Which of these 11 films with (11-20) faces has an electron affinity of 2.901 eV, give or take 0.060 eV? We go through them one by one, computing the electron affinity with AM05 in SIESTA 5.4.2. All crystal structures had been relaxed with PBEsol before these calculations were run.

Here is the band gap for each candidate, taken from earlier calculations:

```
candidate           crystal structure    film  band gap (eV)
YInTeSe(11-20)                    R3m   8.4 Å            0.9
NbCuO3(11-20)                    R-3c  10.3 Å            0.9
ScZn2Te3H(11-20)                P-6m2   9.7 Å            0.6
InGaZnO4(11-20)                   R3m   5.0 Å            1.2
AlGaB2N4(11-20)                  P3m1   5.7 Å            2.2
Zn5Te2Se2S(11-20)                 R3m   8.1 Å            2.2
Ga3AlN4(11-20)                   P3m1   6.3 Å            2.2
Al2GaIn2As5(11-20)                R3m   4.1 Å            1.8
ZnHgS2(11-20)                    P3m1   7.9 Å            1.9
AlAs(11-20)                  wurtzite  10.0 Å            1.6
K5Br2Cl3(11-20)                  R-3m   4.5 Å            5.0
```

We lean on earlier results for films with (11-20) faces here, which show that those with a larger band gap mostly have a smaller electron affinity. The first calculation is for ScZn2Te3H(11-20), and the result is 4.079 eV. The result is too high, so a crystal with a larger band gap comes next: ZnHgS2(11-20), with a band gap of 1.9 eV. It gives 4.042 eV. The value lies above the target. A crystal with a larger band gap should help, so AlGaB2N4(11-20) (2.2 eV) is next, giving 2.868 eV. So the search stops here, since this crystal is the one we were after, found after three runs.